Here the pressure is varied until the mean nearest-neighbour distance of CrMoCN (P-6m2) comes to 2.0430 Å, allowing 0.0007 Å either way. Each run is a PBEsol calculation in VASP 6.6.1. Of all the settings one might want, only 0, 2, 4 and 8 GPa can actually be computed.

A first run at 0 GPa comes out at 2.0577 Å.

Here it helps to recall that pressure usually brings the atoms closer together. The value is currently too high, so the next run uses 2 GPa and gives 2.0540 Å.

From a straight line through the two most recent results, the target should be at about 7.9 GPa. The run at 8 GPa, as close as possible to that, gives 2.0434 Å.

This result is close enough to 2.0430 Å, and the search ends after three runs.